Among 11 crystals of space group P3m1, one with a Young's modulus of 86.4 GPa, within 8.0 GPa, was sought by calculating candidates in sequence with UPET 0.3.1 and PET-OMat-S.

I list below the volume per atom of the candidates, as known from earlier calculations.

```
candidate    volume per atom (Å³)
CoNiRu2                    12.530
Ga5InAs6                   24.793
TiCo8W3                    12.061
MnCoNi                     10.640
In2CS                      21.449
LuSc3Os8                   17.043
Al4Ni3Cu2Ru                13.861
Zn5HgTe4Se2                28.746
Mg2Zn4SeS5                 21.732
TiTaN                      12.959
Mg2ZnCdO4                  13.395
```

The choice was guided by earlier results for crystals of space group P3m1, in which a larger volume per atom mostly came with a lower Young's modulus.

A first calculation for LuSc3Os8 gave 169.5 GPa.

The value was too high. Mg2Zn4SeS5 has a larger volume per atom (21.732 Å³) and gave 67.3 GPa.

From the last two results, a linear estimate pointed to a volume per atom of about 20.856 Å³. Among the remaining candidates, In2CS was closest, with 21.449 Å³, and its result was 84.8 GPa.

That places the crystal within the tolerance, and the search among the candidates ended there.